### Tuning the minimum direct gap of BaTiO3 (R3m) by biaxial strain in the (0001) plane

This section reports on a search for the biaxial strain in the (0001) plane at which BaTiO3 (R3m) attains a minimum direct gap of 5.05 eV, with a tolerance of 0.01 eV. All runs use GLLB-SC in GPAW 26.7.0. Structural relaxation had been carried out in advance with PBE, and the resulting geometries were used as given. The available settings are limited to 0, +1, +2 and +3 %, and calculations at intermediate values are not possible.

The initial run was made at +3 % and produced 5.17 eV. The first run used the setting at one end of the range, and its value came out too high. That leaves only the settings on one side, so +2 % is tried next. It gives 5.11 eV. A straight line through the last two runs reaches the target at about +1.0 %. The nearest available setting is +1 %, which gave 5.05 eV. This lies within the tolerance of the target, and the search is concluded after three runs.